Which pressure gives Ca3PbO (Pm-3m) a lattice parameter a of 4.727 Å? The tolerance is 0.004 Å. Runs with PBEsol in VASP 6.6.1 settle this. Runs are available only at the following settings: 0, 1, 2 and 3 GPa.

Run one is at 0 GPa. It gives 4.803 Å. The result up to now is too high. The relevant fact is that pressure usually shortens the lattice parameters. This points toward 2 GPa. At 2 GPa the value is 4.751 Å. A straight line through the two latest points reaches the target at roughly 2.9 GPa. The setting 3 GPa comes closest. The run there gives 4.728 Å. This is close enough to the target. No further runs are needed.